Which of 13 crystals that contain boron has an effective electron mass of 0.325 mₑ, within 0.010 mₑ? We answer this by calculating one candidate at a time with LAK in VASP.

We begin from values obtained in earlier calculations. The minimum direct gap of each candidate is shown below.

```
candidate         minimum direct gap (eV)
AlBAsN (P3m1)                         1.0
GaBSbP (P3m1)                         1.3
In2BN3 (P3m1)                         0.6
InBN2 (P3m1)                          1.3
AlBAsN (R3m)                          1.4
GaBP2 (P-4m2)                         1.3
ScAl2B3N6 (P31m)                      4.3
In3BN4 (R-3m)                         0.9
Ga2InBN4 (Pm)                         1.9
Ga3B2N5 (I-4m2)                       3.6
Al2BN3 (P3m1)                         5.2
ScBN2 (P3m1)                          2.8
Al2In3BN6 (P3m1)                      1.2
```

To guide the choice, we rely on a trend seen in earlier results for crystals that contain boron: where the minimum direct gap is larger, the effective electron mass is mostly larger as well. The first candidate is GaBP2. Its effective electron mass comes out as 0.272 mₑ. Since we are below the target, we move to a larger minimum direct gap. Ga2InBN4, at 1.9 eV, gives 0.205 mₑ. Ga2InBN4 does not follow the rule of thumb: its result lies further from the target. This shows that the minimum direct gap is not all that matters. The search continues. We are below the target and go to a larger minimum direct gap: the calculation for ScBN2, with a minimum direct gap of 2.8 eV, yields 0.272 mₑ. A straight line through the two latest points gives a minimum direct gap of about 3.5 eV. The nearest candidate left is Ga3B2N5 (3.6 eV), which gives 0.327 mₑ. That meets the target of 0.325 mₑ, so the search stops with this crystal.